Picking from crystals of space group R-3m a crystal with the right longitudinal speed of sound

The question was which of 13 crystals of space group R-3m has a longitudinal speed of sound of 5.6 km/s, to within 0.2 km/s. I calculated the longitudinal speed of sound for one candidate at a time with PBEsol in the unnamed code. The mean atomic mass of every candidate is already known and is listed below.

```
candidate   mean atomic mass (u)
TiV2C2                        35
Cd2TeSe                      108
InCd2N                        88
ZrSi5N8                       25
Hf2Al3Rh                      90
RePbF6                        63
AlGaAu                        98
Hf2Al3Ir                     105
Sr3V2O8                       38
Pb8Te4SeS3                   146
AlInAu2O4                     75
HfZn3Ga3                      83
Ge8Te4SeS3                    79
```

Among crystals of space group R-3m, a higher mean atomic mass usually goes with a lower longitudinal speed of sound, at least in earlier results. That steered which candidates I picked.

I started with TiV2C2, which came out at 8.8 km/s. Being above the target, this pointed towards a higher mean atomic mass, so I took HfZn3Ga3 next, with a mean atomic mass of 83 u, and got 4.4 km/s. A straight line through the last two results puts the target at a mean atomic mass of about 70 u. Of those left, AlInAu2O4 comes nearest with 75 u, and it gave 4.7 km/s. Going by a straight line through the last two results, the target should lie at a mean atomic mass near 51 u. I chose RePbF6 (63 u), the closest of those not yet tried, and got 3.2 km/s. With RePbF6 the search went backwards, despite the rule of thumb, so the mean atomic mass evidently isn't everything. Being below the target, this pointed towards a lower mean atomic mass, so I took Sr3V2O8 next, with a mean atomic mass of 38 u, and got 5.5 km/s. This crystal fits the target, so no further candidates needed checking.